# Selection from crystals of space group P2_1 by longitudinal speed of sound

To find which of 13 crystals of space group P2_1 reaches a longitudinal speed of sound of 5.298 km/s within 0.100 km/s, the longitudinal speed of sound is calculated for one candidate after another with SevenNet-0 in SevenNet 0.13.0. Previously calculated volume per atom for each candidate:

```json
[
  {"candidate": "YTaO4", "volume per atom (Å³)": 12.3},
  {"candidate": "NiRuGe2", "volume per atom (Å³)": 14.0},
  {"candidate": "Mg2SiGeN4", "volume per atom (Å³)": 11.4},
  {"candidate": "HfGeO4", "volume per atom (Å³)": 25.6},
  {"candidate": "SiCO4", "volume per atom (Å³)": 11.1},
  {"candidate": "CoRuSi2", "volume per atom (Å³)": 12.1},
  {"candidate": "TiNbO4", "volume per atom (Å³)": 12.1},
  {"candidate": "Ru2SiGe", "volume per atom (Å³)": 14.1},
  {"candidate": "FeNiSiGe", "volume per atom (Å³)": 11.9},
  {"candidate": "ZrHfSn2O8", "volume per atom (Å³)": 12.9},
  {"candidate": "Co2SiGe", "volume per atom (Å³)": 11.7},
  {"candidate": "Cu5Au5Sn2", "volume per atom (Å³)": 16.4},
  {"candidate": "Mn2SiGe", "volume per atom (Å³)": 12.4}
]
```

In earlier results for crystals of space group P2_1, the longitudinal speed of sound is mostly lower when the volume per atom is larger. This is used to choose the next candidate.

1. Starting with SiCO4 gives a longitudinal speed of sound of 6.535 km/s.
2. This is too high, so the next candidate has a larger volume per atom: NiRuGe2, with 14.0 Å³. It gives 4.087 km/s.
3. Joining the last two results by a straight line, the target corresponds to a volume per atom near 12.6 Å³. Next is Mn2SiGe, at 12.4 Å³, giving 5.278 km/s.

This is the crystal sought, and the search ends.